# Matching a desired ionisation energy within a set of films that contain aluminium

The task is to find, among 9 films that contain aluminium, a crystal whose ionisation energy is 6.666 eV, allowing a deviation of 0.030 eV. We calculate the candidates one after another with LDA in VASP 6.6.1. We start from earlier calculations, which provide the mean nearest-neighbour distance of each candidate. The following table summarizes them.

| candidate | crystal structure | film | mean nearest-neighbour distance (Å) |
|---|---|---|---|
| GaAlP2(11-20) | P3m1 | 9.6 Å | 2.3160 |
| Al5SbAs3P(11-20) | R3m | 6.0 Å | 2.4248 |
| Al2O3(0001) | R-3c | 10.8 Å | 1.7966 |
| AlGa4P5(11-20) | R3m | 5.7 Å | 2.3193 |
| Al3As2P(100) | I-4m2 | 9.9 Å | 2.3825 |
| Al3GaAsP3(11-20) | R3m | 3.9 Å | 2.2939 |
| Al2Ga2In2As5N(11-20) | – | 8 Å, N at the surface | 2.2783 |
| La2AlGaO6(11-20) | R-3 | 5.4 Å | 1.9368 |
| AlGa4As3P2(11-20) | R3m | 7.8 Å | 2.3653 |

Among films that contain aluminium, a larger mean nearest-neighbour distance has mostly gone together with a lower ionisation energy in earlier results. This helps us decide which candidate to try next.

1. Our starting candidate is GaAlP2(11-20), whose ionisation energy is found to be 5.772 eV.
2. Because this is too low, the next run is for La2AlGaO6(11-20), a crystal with a smaller mean nearest-neighbour distance (1.9368 Å). It yields 6.186 eV.
3. We are below the target, so we look for a smaller mean nearest-neighbour distance. The choice falls on Al2O3(0001), with 1.7966 Å, which gives 6.669 eV.

Its value matches the target of 6.666 eV within the tolerance, so this crystal is the one we sought.